Screening crystals of space group Pm for a target minimum direct gap

Here is how I searched 14 crystals of space group Pm for a minimum direct gap of 1.48 eV, within 0.10 eV. The runs used optB88-vdW in SIESTA 5.4.2, one candidate at a time.

Below is what earlier calculations give for the volume per atom of each candidate.

| candidate | volume per atom (Å³) |
|---|---|
| Hf2GeN4 | 15.483 |
| Zn2CdGeO4 | 13.214 |
| Zn2CdSnO4 | 13.927 |
| Hf3Ge3N8 | 14.954 |
| GeSn3Se4 | 27.995 |
| YGaIn2N4 | 15.641 |
| Si3Ge3N8 | 11.800 |
| Al2GaInN4 | 12.264 |
| Ge3SnS4 | 23.122 |
| Ba2Sc4ZrHfO12 | 12.851 |
| MgZn2CdO4 | 13.188 |
| CsGeI2F | 35.647 |
| Zr4Se3S5 | 24.043 |
| Ge3Sn3N8 | 15.006 |

Among crystals of space group Pm, a larger volume per atom mostly goes with a smaller minimum direct gap. That guides the choice here.

The first run was for Zr4Se3S5. It gave a minimum direct gap of 0.40 eV. The result was below the target. So I went to a smaller volume per atom and chose YGaIn2N4 (15.641 Å³). That gave 0.68 eV. That falls short. A crystal with a smaller volume per atom should help, so I ran Si3Ge3N8, whose volume per atom is 11.800 Å³. It gave 3.00 eV. A straight line through the two latest results hits the target at a volume per atom of about 14.317 Å³. The best match left is Zn2CdSnO4, at 13.927 Å³, and it gave 1.45 eV. That matches 1.48 eV within the tolerance. This is the one. It took four runs.